Finding the share of S replaced by Te that gives PbS (rock salt) a chosen mean nearest-neighbour distance

The task: find the share of S replaced by Te at which the mean nearest-neighbour distance of PbS (rock salt) comes to 3.20 Å, within 0.01 Å. The runs use PBEsol in VASP 6.6.1. We may pick from 0, 25, 50, 75 and 100 %. No other setting can be run.

At 0 %, the first run gives 2.95 Å. The first run used the setting at one end of the range. Its result was too low. Only settings on one side remain, so 50 % comes next. It gives 3.11 Å. By a straight line through the last two points, the target lies at about 78 %. The run at 75 %, the nearest setting, gives 3.17 Å. Still short of the target. Going further, to 100 %, gives 3.22 Å. Between 75 % and 100 % lies the target, 3.20 Å. These two settings are neighbours. Yet neither result is within the tolerance. The nearer one is 100 %, giving 3.22 Å. Drawing a straight line between them, the target is reached at about 90 %.

The next table collects the runs described above. Their order is the order in which they were made.

```
share replaced (%)  mean nearest-neighbour distance (Å)
0                                                  2.95
50                                                 3.11
75                                                 3.17
100                                                3.22
```